The task for Ir (hcp) is to find the biaxial strain in the (11-20) plane that brings its Fermi velocity to 5.326 ×10⁵ m/s, within 0.010 ×10⁵ m/s, using PBEsol calculations in VASP. We can run at 0, +1.2, +2.4 and +3.6 %, with nothing in between.

First run at +3.6 %: 5.073 ×10⁵ m/s. With the starting run at the edge of the range and its value too low, all remaining candidates lie on one side. Result for +1.2 %: 5.327 ×10⁵ m/s. Close enough to 5.326 ×10⁵ m/s. Done after two runs.